**Choosing from crystals that contain sulfur on the basis of formation energy**

This entry seeks a crystal with a formation energy of −0.2816 eV/atom, within 0.0500 eV/atom, among 10 crystals that contain sulfur. Each candidate is calculated in turn with PET-MAD-S 1.6+D3(BJ), using UPET. Each candidate's mean atomic mass, known beforehand, is given in the table below.

```
candidate            mean atomic mass (u)
Zn2Hg2SeS3 (R3m)                       88
Sb2Te2S (P3m1)                        106
Bi2S2BrCl (Pmn2_1)                    100
Mg3HgSe2S2 (Pmm2)                      62
Sb8Se5S7 (Pm)                          80
Li2S (antifluorite)                    15
Hf3TiSe4S4 (P3m1)                      86
WSeS (P3m1)                            98
Ga4Se3S (P3m1)                         68
Bi2Sb2Te2SeS3 (Pm)                    109
```

In earlier results for crystals that contain sulfur, those with a higher mean atomic mass have mostly shown a higher formation energy. The search makes use of this.

The first candidate is Sb8Se5S7, with a formation energy of −0.3429 eV/atom.

With the result below the target, Hf3TiSe4S4 follows, having a mean atomic mass of 86 u, which is higher. Its result is −1.6417 eV/atom.

Contrary to the rule of thumb, Hf3TiSe4S4 lies further from the target, which shows that the mean atomic mass is not all that counts. With the result below the target, Bi2Sb2Te2SeS3 follows, having a mean atomic mass of 109 u, which is higher. Its result is −0.2836 eV/atom.

As the value meets the target of −0.2816 eV/atom within the tolerance, the search ends with this crystal.